I wanted to find the strain along [0001] under uniaxial stress at which the density of TiWCN (P3m1) reaches 10.80 g/cm³, within 0.01 g/cm³, using PBEsol calculations in VASP 6.6.1. The available settings are limited to -3, -2, -1 and 0 %, and I have no runs at any other value.

At 0 %, the first result was 10.65 g/cm³. The last value was too low. Because stretching a crystal usually lowers its density, I chose -2 % for the next run, and it gave 10.81 g/cm³. The result lies within the tolerance of the target, so no further runs are needed.